## Identification of a crystal with a given density among crystals of space group P31m that contain sulfur

The question addressed was which of 11 crystals of space group P31m that contain sulfur attains a density of 3.6 g/cm³, within 0.1 g/cm³. The density was calculated successively for single candidates, using PET-OMAD-S with UPET. For all candidates, the mean atomic mass was known beforehand. The values are given below.

| candidate | mean atomic mass (u) |
|---|---|
| Zn2CdSn3Se3S3 | 78 |
| Cd6SeS5 | 76 |
| Na2LiGa3Se3S3 | 50 |
| MgZn3Cd2Se3S3 | 65 |
| Na6S5O | 26 |
| MgZn5Te3S3 | 69 |
| Mg3Zn2CdSe3S3 | 54 |
| Cd6Se5S | 92 |
| Cd6TeSe2S3 | 88 |
| Cd3Hg3Te2SeS3 | 114 |
| Ca3Zn2CdSe3S3 | 58 |

Since, for crystals of space group P31m that contain sulfur, a higher mean atomic mass has mostly been accompanied by a higher density in earlier results, candidates are chosen with this in view. The first candidate was Zn2CdSn3Se3S3, for which a density of 4.6 g/cm³ was obtained. Since the last result was too high, a candidate with a lower mean atomic mass was taken. For Ca3Zn2CdSe3S3 (58 u), 3.5 g/cm³ was obtained. This crystal is therefore the one that was sought, and the search is ended.